I look among 8 films that contain titanium for one with an electron affinity of 2.849 eV, to within 0.100 eV. Each candidate is calculated in turn with PBE+U in SIESTA. I did not relax the structures with the method used for these numbers. They were relaxed with PBEsol first.

Table of band gap for the candidates, taken from earlier calculations:

```
candidate	crystal structure	film	band gap (eV)
Ti5Se2O8(001)	–	12 Å, Se at the surface	0.747
HfTiO4(010)	P2_12_12	7.6 Å	2.902
TiO2(110)	rutile	13.0 Å	2.420
ZrTiO4(100)	Pmn2_1	3.9 Å	4.421
TiGeO4(010)	Cmmm	12.9 Å	1.703
Sr2ZrTiO6(100)	I4/m	11.2 Å	3.222
Sr2HfTiO6(100)	I4/m	8.4 Å	3.259
Ti5S2O8(001)	–	12 Å, S at the surface	1.239
```

My choice follows earlier results for films that contain titanium, in which a larger band gap mostly came with a smaller electron affinity. I start with TiO2(110): 4.801 eV. The result is too high. Next is ZrTiO4(100), with a band gap of 4.421 eV, which is larger. It gives 2.859 eV. This is the crystal I was looking for, and the search ends after two runs.